Calculations with PET-OMat-S in UPET are used to find the share of Ni replaced by Pt that gives CoNiB (Fmmm) a density of 8.308 g/cm³, with a tolerance of 0.200 g/cm³. Runs are available at 0, 25, 50 and 75 % and at no intermediate or further settings.

Starting at 75 %, the calculated value is 12.452 g/cm³. With the first run at the edge of the range giving too high a value, the search could only move in one direction. 25 % was therefore used next and gave 9.806 g/cm³. Continuing in the same direction to 0 % gives 8.222 g/cm³, as the previous step was too short. This meets the target within the tolerance. The search stops here, with three runs made in total. Interpolated between the calculated points, the setting for exactly 8.308 g/cm³ is about 1.4 %.

All runs described above are summarised in the following table in chronological order.

| share replaced (%) | density (g/cm³) |
|---|---|
| 75 | 12.452 |
| 25 | 9.806 |
| 0 | 8.222 |